## The share of Te replaced by S at which Sc2GeTe3Se (Imm2) reaches a chosen density

At which share of Te replaced by S does the density of Sc2GeTe3Se (Imm2) come to 3.85 g/cm³, within 0.08 g/cm³? This is determined here with PBEsol calculations carried out in GPAW. The calculations are possible at the settings 0, 33.3, 66.7 and 100 % and at no others.

The search begins at 33.3 %, where the result is 5.05 g/cm³. The value lies above the target. Since one run alone does not indicate the direction to take, a second calculation is done at 0 %, which gives 5.55 g/cm³.

The direction of the last step was wrong, and so the next setting is taken on the other side. At 66.7 %, the calculation gives 4.54 g/cm³. This moved towards the target without reaching it. Continuing in the same direction, a run at 100 % gives 3.89 g/cm³. This is close enough to the target to end the search, which took four runs in total.